The aim is to determine the biaxial strain in the (001) plane at which the mean nearest-neighbour distance of Al4As3P (Pmm2) reaches 2.443 Å to within 0.001 Å. The question is addressed through calculations with LAK in VASP. Runs were possible at 0, +1, +2 and +3 % only, and the discussion below is confined to these settings.

A first run is made at 0 %, yielding 2.435 Å. At +1 %, the calculation gives 2.444 Å. This setting was selected because the preceding value was too low and because stretching a crystal usually moves its atoms apart. As this value is within the tolerance of the target, the search is concluded, having required two runs in total. An interpolation between the runs places the exact value of 2.443 Å at approximately +0.89 %.